This section looks for a crystal among 13 antimony-doped crystals whose substitution energy is 4.583 eV, give or take 0.200 eV. Candidates are calculated one by one with PET-OMat-S+D3(BJ) in UPET 0.3.1.

The table below summarizes what earlier calculations give for the change in volume per atom of each candidate.

| candidate | crystal structure | defect | change in volume (%) |
|---|---|---|---|
| CdTe | P3_121 | Sb-doped, cell of 24 atoms | -0.2 |
| RbKAs2F12 | P-1 | Sb-doped, cell of 32 atoms | 2.0 |
| MgZnSe2 | P3m1 | Sb-doped, cell of 36 atoms | 1.6 |
| Si5SnC6 | R3 | Sb-doped, cell of 48 atoms | -0.2 |
| SiC | P6_3mc | Sb-doped, cell of 32 atoms | 2.6 |
| W2Mo2SeS7 | Cm | Sb-doped, cell of 24 atoms | 1.9 |
| Ga4Se3S | P3m1 | Sb-doped, cell of 32 atoms | 1.4 |
| MgCu2SiS4 | Pmn2_1 | Sb-doped, cell of 32 atoms | 2.9 |
| Si3Ge3N8 | P-6 | Sb-doped, cell of 28 atoms | 4.1 |
| Hf3SeS5 | P3m1 | Sb-doped, cell of 36 atoms | 1.0 |
| Hf2Se3S | Pm | Sb-doped, cell of 24 atoms | 0.3 |
| ZrHfS4 | P-3m1 | Sb-doped, cell of 24 atoms | 1.1 |
| SiO2 | P4_2/mnm | Sb-doped, cell of 24 atoms | 6.1 |

Earlier results for antimony-doped crystals show that those with a larger change in volume per atom mostly have a higher substitution energy, which helps guide the choice here.

1. Starting with Sb-doped W2Mo2SeS7, the calculation gives 2.215 eV.
2. The value falls short, so we move to Sb-doped Si3Ge3N8, with a larger change in volume per atom of 4.1 %, and obtain 5.751 eV.
3. From a linear estimate based on the last two results, the target lies at a change in volume per atom of about 3.4 %. Among those left, Sb-doped MgCu2SiS4 is nearest (2.9 %) and gives 2.572 eV.

The search ended without a match. Going by the results so far and the rule that guided the search, the wanted crystal should have a change in volume per atom between 2.9 % and 4.1 %, but none of the untried candidates falls in that range. The closest result was that of Sb-doped Si3Ge3N8, at 5.751 eV.